Adjusting share of Ti replaced by Zr in Ti2PTe2 (single layer) until the lattice parameter b matches the target

I am searching for the share of Ti replaced by Zr that brings the lattice parameter b of Ti2PTe2 (single layer) to 6.497 Å, within 0.010 Å. Each run is a PBEsol calculation in GPAW 26.7.0. The settings open to me are 0, 25, 50, 75 and 100 %, and nothing else.

Run 1 at 25 %: 6.295 Å.

That falls short of the target. I needed a second point to see the direction and took 0 %: 6.203 Å.

A straight line through the last two runs reaches the target at about 80 %. The nearest setting available is 75 %, which gives 6.461 Å.

Right direction, not far enough. Next is 100 %, further on, which gives 6.534 Å.

No setting hits the target. 75 % and 100 % are neighbours, and 6.497 Å lies between their results, but neither is within tolerance. The closest is 75 % with 6.461 Å. A straight line between the two reaches 6.497 Å at about 87 %.